The task is to determine at which biaxial strain in the (001) plane the mean nearest-neighbour distance of KNa3Ga6 (I4mm) comes to 2.7026 Å within 0.0040 Å. Each run is an LDA calculation in the unnamed code. We are restricted to the settings -3, -1.5, 0, +1.5 and +3 %, and no other runs can be performed.

At 0 %, the starting point, the result is 2.7232 Å. At this stage the value is too high. It is known that stretching a crystal usually moves its atoms apart, and so the setting -3 % should bring the value closer to the target. The run gives 2.6836 Å. A linear estimate from the last two points puts the target at roughly -1.6 %, so the next run is at -1.5 %, the nearest setting we can use. It yields 2.7041 Å. Since this is close enough to the target of 2.7026 Å, no further runs are needed.